Searching films with (10-11) faces for a crystal with the minimum direct gap I need

Among 10 films with (10-11) faces, I looked for one with a minimum direct gap of 2.22 eV (within 0.06 eV), calculating the candidates one after another with PBE in VASP.

The table below lists the mean nearest-neighbour distance for each candidate, taken from earlier calculations.

| candidate | crystal structure | film | mean nearest-neighbour distance (Å) |
|---|---|---|---|
| CaZn2Sb2(10-11) | P-3m1 | 6.9 Å | 2.7523 |
| NaSbO3(10-11) | R-3 | 9.0 Å | 2.0457 |
| BaCd2P2(10-11) | P-3m1 | 10.3 Å | 2.7571 |
| BaMg2Sb2(10-11) | P-3m1 | 7.4 Å | 2.9083 |
| CaZn2As2(10-11) | P-3m1 | 6.4 Å | 2.5459 |
| Sb(10-11) | R-3m | 3.6 Å | 2.9894 |
| MgAl2C2(10-11) | P-3m1 | 7.9 Å | 2.0843 |
| BaAg2S2(10-11) | P-3m1 | 13.5 Å | 2.6486 |
| LiNbO3(10-11) | R-3 | 4.3 Å | 1.8648 |
| In2O3(10-11) | R-3c | 4.6 Å | 2.0933 |

Since earlier results for films with (10-11) faces show that a larger mean nearest-neighbour distance mostly comes with a smaller minimum direct gap, that relation is used to decide which candidate to try.

For the first candidate, In2O3(10-11), the calculated minimum direct gap is 1.04 eV.

As the result lies below the target, the search continues with LiNbO3(10-11), where the mean nearest-neighbour distance is smaller at 1.8648 Å, and obtains 3.32 eV.

A linear estimate from the last two results points to a mean nearest-neighbour distance of roughly 1.9750 Å. The nearest remaining crystal is NaSbO3(10-11) (2.0457 Å), and its result is 1.85 eV.

Unfortunately this one ends without a hit. Every result so far, read together with the rule that steered the search, points to a mean nearest-neighbour distance between 1.8648 Å and 2.0457 Å, and none of the candidates we haven't tried yet lies in that range. For the record, NaSbO3(10-11) came closest to 2.22 eV with 1.85 eV.